Identifying a crystal with the target density of states near the Fermi level among crystals of space group P4/mmm that contain tantalum

The aim is to find, among 9 crystals of space group P4/mmm that contain tantalum, a crystal whose density of states near the Fermi level is within 0.1 states/eV per atom of 1.2 states/eV per atom. Each candidate is calculated in turn with PBE in VASP.

Values of mean nearest-neighbour distance for all candidates, taken from earlier calculations, are as follows.

| candidate | mean nearest-neighbour distance (Å) |
|---|---|
| TaPb2BiO6 | 2.243 |
| TaWC2 | 2.210 |
| Ta2AlCu | 2.786 |
| ZrTa | 2.920 |
| ScTa | 2.900 |
| Ti2TaRu4W | 2.698 |
| TaMoC2 | 2.213 |
| TiTa2VC4 | 2.186 |
| TaCrC2 | 2.168 |

The choice uses the trend found earlier for crystals of space group P4/mmm that contain tantalum: a larger mean nearest-neighbour distance mostly comes with a higher density of states near the Fermi level.

1. For the first candidate, TiTa2VC4, the density of states near the Fermi level is 0.4 states/eV per atom.
2. Since the result is too low, we turn to a larger mean nearest-neighbour distance and take Ti2TaRu4W (2.698 Å). It gives 1.2 states/eV per atom.

This is the crystal sought, and the search ends.